At which uniaxial strain along z does NaF (rock salt) reach a band gap of 5.98 eV, within 0.01 eV? I worked this out with PBE calculations in the unnamed code. Keep in mind that the calculations can only be done at -3, -2.5, -2, -1.5, -1, -0.5, 0, +0.5, +1, +1.5, +2, +2.5 and +3 %.

First I tried -1 % and got 6.14 eV. Since the value was too high and a single run gives no direction, I tried 0 % next and got 6.09 eV.

A straight line through the last two runs reaches the target at about +2.20 %. The nearest setting available is +2 %, which gave 5.98 eV. This lands close enough to the target of 5.98 eV, and the search ended after three runs.

For reference, here are all of these runs in a table, in the order they were done.

| strain (%) | band gap (eV) |
|---|---|
| -1 | 6.14 |
| 0 | 6.09 |
| 2 | 5.98 |